Finding the strain along [111] under uniaxial stress at which the volume per atom of Rh (fcc) is 13.39 Å³, within 0.01 Å³, took several PBEsol calculations in VASP 6.6.1, which I describe below. I should add that I can only run the calculations at -1.2, 0, +1.2 and +2.4 % and at nothing in between.

To begin with I tried 0 %, which gave 13.49 Å³. The value so far was too high, and since stretching a crystal usually gives it more volume, the next setting had to lie on the side that corrects this. I chose −1.2 %, which gave 13.40 Å³. This run, at −1.2 %, gave 13.40 Å³, which is close enough to 13.39 Å³, and so two runs were enough.